### Locating the strain along a shortest lattice vector under uniaxial stress at which TaSnSe4 (single layer) attains a target film height

Calculations with CHGNet 0.3.0 (the chgnet package) are used to find the strain along a shortest lattice vector under uniaxial stress that brings the film height of TaSnSe4 (single layer) to 3.16 Å, within 0.01 Å. Calculations are available only at the following settings: -3, -1.5, 0, +1.5 and +3 %.

The first setting, −3 %, yields 3.20 Å. An extreme setting was tried first. Its result was too high, which leaves only the settings on one side of it. Of these, −1.5 % is run next and gives 3.18 Å.

A linear fit to the two most recent results places the target near 0.0 %. At 0 %, the nearest setting available, the result is 3.16 Å. With this result inside the tolerance, the search concludes after three runs.